At which biaxial strain in the (001) plane does MnCoNi6 (P4/mmm) attain a volume per atom of 11.28 Å³ within 0.02 Å³? I address this question with MEAM in LAMMPS. The settings available to me were 0, +1.5, +3 and +4.5 %, and I have no results in between.

My first run, at 0 %, gives 11.14 Å³. At this point my result was too low. It is known that stretching a crystal usually gives it more volume, so the next setting I chose was +1.5 %, and it yielded 11.27 Å³. The result agrees with 11.28 Å³ within the tolerance, which concluded the search. In total I made two runs.